Target: a volume per atom of 21.92 Å³ within 0.05 Å³ for Al2CuAuSe4 (I-4). Variable: pressure. Calculations: PBEsol, Quantum ESPRESSO. Given: calculations can be carried out at 0, 1, 2 and 4 GPa and at no intermediate or further setting.

Run 1 (1 GPa): 22.19 Å³.

Result so far: too high. Known relation: pressure lowers the volume per atom. Next setting accordingly: 4 GPa. Value: 21.40 Å³.

Estimate (straight line, last two runs): 2.0 GPa. Available setting closest to it: 2 GPa, with 21.91 Å³.

That meets the target of 21.92 Å³ within the tolerance, so no further run is needed.